This search covers 11 cobalt-doped crystals that contain ruthenium. The target is a change in volume per atom of -0.713 %, with a tolerance of 0.030 %, and I calculate the candidates singly with r2SCAN in the unnamed plane-wave code. I start from earlier calculations, which give the distance to the site's neighbours for every candidate:

| candidate | crystal structure | defect | mean distance to neighbours (Å) |
|---|---|---|---|
| PtRu5 | P-6m2 | Co-doped, +1.5% biaxial strain in the (0001) plane, cell of 24 atoms | 2.688 |
| NbAlRu2 | Heusler | Co-doped, cell of 32 atoms | 2.639 |
| Ti2Al2RhIrRu2 | I4mm | Co-doped, cell of 32 atoms | 2.778 |
| Ba2LaRuO6 | P-1 | Co-doped, cell of 40 atoms | 1.885 |
| TiRu | CsCl type | Co-doped, cell of 32 atoms | 2.641 |
| LaRu4P12 | Im-3 | Co-doped, cell of 34 atoms | 2.298 |
| RuP4 | P-1 | Co-doped, cell of 30 atoms | 2.343 |
| RuSi | P2_13 | Co-doped, cell of 32 atoms | 2.654 |
| BaRu2O6 | P-31m | Co-doped, cell of 27 atoms | 1.855 |
| Ru | fcc | Co-doped, cell of 27 atoms | 2.656 |
| NbRu3 | P4/mmm | Co-doped, −1.6% biaxial strain in the (001) plane, cell of 32 atoms | 2.685 |

Earlier results for cobalt-doped crystals that contain ruthenium indicate that the change in volume per atom tends to be larger when the distance to the site's neighbours is larger, so I chose candidates with this in mind. The first candidate is Co-doped NbRu3, with a change in volume per atom of -0.439 %. Above target, so the next candidate is Co-doped RuP4, with a smaller distance to the site's neighbours of 2.343 Å. It gives -0.758 %. The value is too low. So the next pick is Co-doped NbAlRu2, whose distance to the site's neighbours is larger, at 2.639 Å. It gives -0.697 %. This crystal meets the target of -0.713 %, and I stopped the search here.